Target: a maximum zone-centre phonon frequency without LO shift of 423.69 cm⁻¹ within 20.00 cm⁻¹, among 13 crystals of space group Immm. Each candidate is calculated in turn with MACE-MPA-0 in MACE.

Earlier calculations provide the volume per atom of every candidate, listed below.

| candidate | volume per atom (Å³) |
|---|---|
| Mn3Al4 | 13.838 |
| ZrHf4N5 | 11.770 |
| Zr2TiO6 | 10.781 |
| Mg3Sn2O5 | 13.652 |
| LiC | 11.679 |
| NaLiCu2Se2 | 25.908 |
| Ir3SnO8 | 11.526 |
| ZrTi4N5 | 10.169 |
| Ni5Pd2 | 12.288 |
| HfNb3O8 | 12.407 |
| HfTi2CN2 | 10.484 |
| Ni3Pd2 | 12.862 |
| AgAuBi2 | 26.390 |

For crystals of space group Immm, earlier results link a larger volume per atom mostly to a lower maximum zone-centre phonon frequency without LO shift. The search uses this to choose candidates.

The first candidate is ZrTi4N5, with a maximum zone-centre phonon frequency without LO shift of 590.60 cm⁻¹.

Since the value is too high, the search moves to a larger volume per atom: HfNb3O8 (12.407 Å³), giving 566.64 cm⁻¹.

By a straight line through the last two results, the target lies at a volume per atom of about 25.759 Å³. NaLiCu2Se2 (25.908 Å³) is nearest and yields 324.43 cm⁻¹.

Too low. Next is Mg3Sn2O5, whose volume per atom is smaller at 13.652 Å³, giving 520.02 cm⁻¹.

Too high, hence a larger volume per atom. Mn3Al4, at 13.838 Å³, gives 425.62 cm⁻¹.

The value falls inside the tolerance, so the search stops with this crystal.